**Adjustment of the volume per atom of WC (WC type) by pressure**

The following runs, performed with r2SCAN in the unnamed plane-wave code, seek the pressure that brings the volume per atom of WC (WC type) to 10.36 Å³, with a tolerance of 0.01 Å³. Calculations are available only at the following settings: 0, 2.5, 5 and 7.5 GPa.

Starting at 0 GPa, the value obtained is 10.41 Å³.

So far the result is too high. It is known that pressure lowers the volume per atom. The search therefore moves to 2.5 GPa, which yields 10.35 Å³.

This is close enough to the target of 10.36 Å³ to satisfy the tolerance. The search therefore ends, having required two runs.

If the runs are interpolated, a value of precisely 10.36 Å³ corresponds to a setting of approximately 2.08 GPa.